**Cd2SiGeO6 (R3): adjusting strain along [0001] under uniaxial stress to reach a set minimum direct gap**

The question was at which strain along [0001] under uniaxial stress the minimum direct gap of Cd2SiGeO6 (R3) reaches 3.772 eV, within 0.010 eV. We answered it with HSE06 calculations in VASP. Before these calculations, all structures had already been relaxed with r2SCAN. Only the settings 0, +0.8, +1.6 and +2.4 % were available for the runs.

The search began at 0 %. The result was 3.904 eV. After the first run at the end of the range gave too high a value, the only settings left were on one side of it. We ran +1.6 % next. The result was 3.777 eV. It lay within the tolerance, and the search stopped there.